At what thickness of a film with (11-20) faces does AlBN2 (P3m1) have a minimum direct gap of 2.5 eV, within 0.1 eV? Calculations with PBE in VASP answer this. Runs exist for 4.3, 5.7, 7.2 and 8.6 Å only.

The search begins at 8.6 Å, with a result of 2.7 eV. Too high a value at the very first setting, which lies at one end of the range, leaves settings on one side only. Of these, 5.7 Å is tried next and gives 2.3 eV. Between 5.7 Å and 8.6 Å the target must be crossed. At 7.2 Å, in that interval, the result is 2.5 eV. Here the result is close enough to 2.5 eV to fall within the tolerance, which ends the search.